Among 8 films that contain tellurium, we calculate the electron affinity of one candidate at a time with LDA in GPAW, looking for one within 0.020 eV of 4.060 eV. For the geometry, an earlier relaxation with PBE was used. Earlier calculations already give the band gap of each candidate, as listed below.

| candidate | crystal structure | film | band gap (eV) |
|---|---|---|---|
| MgCdTe2(11-20) | R3m | 7.0 Å | 1.75 |
| Mg3TeSeS(11-20) | P3m1 | 8.6 Å | 2.14 |
| Ge2Sn2Te3Se(010) | Cm | 10.8 Å | 0.59 |
| Cd2HgTe3(100) | I-4m2 | 4.7 Å | 1.57 |
| Zn3TeS2(10-10) | – | 10 Å, Te at the surface | 0.69 |
| Si5Te2S8(110) | – | 10 Å, Te at the surface | 1.56 |
| SrCdGeTe4(100) | – | 13 Å, Te at the surface | 0.54 |
| GeTe(001) | Pnma | 8.5 Å | 0.68 |

Among films that contain tellurium, a larger band gap has mostly gone together with a smaller electron affinity in earlier results. That helps decide which candidate to try.

The first candidate is MgCdTe2(11-20), with an electron affinity of 3.959 eV.

That falls short of the target, which points to a smaller band gap. The choice is Cd2HgTe3(100), with a band gap of 1.57 eV, and it comes out at 3.876 eV.

Cd2HgTe3(100) breaks the rule of thumb. Its result lies further from the target, which shows that the band gap alone does not decide the outcome. Since the value falls short, we look for a smaller band gap and choose Si5Te2S8(110), with 1.56 eV. Its result is 4.064 eV.

So this is the crystal we set out to find, and it took three runs to get there.